The share of As replaced by P is sought at which the lattice parameter a of K2NaAlAs2 (Ibam) comes to 6.742 Å, to within 0.008 Å. Runs use PET-OMat-S with UPET. The entries for this crystal cover 0, 25, 50, 75 and 100 % and no other settings.

At 75 %, the starting point, the result is 6.693 Å.

Below target, direction unknown: a run at 100 % gives 6.650 Å.

A linear estimate through the last two points gives about 47 %, so the next run is at 50 %. It yields 6.744 Å.

This is within the tolerance of the target, and the search ends after three runs.